We searched for the share of Ti replaced by Sn at which TiSeS (single layer) had a lattice parameter a of 3.75 Å, allowing a deviation of 0.01 Å. All runs used r2SCAN in the unnamed plane-wave code. We restricted ourselves to 0, 33.3, 66.7 and 100 %, because no calculations could be carried out at any other setting.

We began with a run at 0 %, which gave 3.49 Å. We had started at one end of the range, and the result there was already too low. Because no setting lay further out on that side, the search could only continue in the other direction. The next run used 66.7 % and returned 3.71 Å. The direction was right and the step too small. A run further on, at 100 %, gave 3.75 Å. This was within the tolerance, so the search stopped here.